### Selecting from films with (110) faces by electron affinity

Target: an electron affinity of 4.41 eV ± 0.06 eV, sought among 8 films with (110) faces. Each candidate is a separate rev-vdW-DF2 calculation in VASP.

Earlier calculations give the following values of mean nearest-neighbour distance for the candidates:

```
candidate	crystal structure	film	mean nearest-neighbour distance (Å)
PbSe(110)	–	13 Å, Pb at the surface	2.9085
PbSnS2(110)	–	12 Å, Pb at the surface	2.6817
MgSn2PbS4(110)	–	12 Å, Mg at the surface	2.6098
GePb2Se3(110)	–	13 Å, Ge at the surface	2.8236
CdPb2Se3(110)	–	13 Å, Cd at the surface	2.8200
SnPb2Se3(110)	–	13 Å, Sn at the surface	2.8809
SnSe(110)	rock salt	8.4 Å	2.7953
GaSb(110)	zinc blende	10.8 Å	2.6655
```

For films with (110) faces, earlier results link a larger mean nearest-neighbour distance to a larger electron affinity in most cases, so candidates were chosen with this in mind. First candidate: PbSnS2(110), 3.33 eV. To bring the value up, a candidate with a larger mean nearest-neighbour distance is needed. SnPb2Se3(110), whose mean nearest-neighbour distance is 2.8809 Å, gives 4.40 eV. The search ends with this crystal, whose result is within the tolerance.